How the volume per atom of Sb4Te5Se (Cm) depends on pressure: status of the search

I am looking for the pressure at which the volume per atom of Sb4Te5Se (Cm) comes to 30.83 Å³ (within 0.20 Å³), using r2SCAN+D3(BJ) in VASP. Runs are possible only at 0, 1, 2, 3 and 4 GPa, so the answer has to come from these settings.

My first calculation was at 0 GPa. The result is 32.36 Å³. The value so far was too high. Since pressure lowers the volume per atom, I moved to 1 GPa, on the side this points to, and obtained 30.92 Å³. Since this is within the tolerance, no further runs were needed.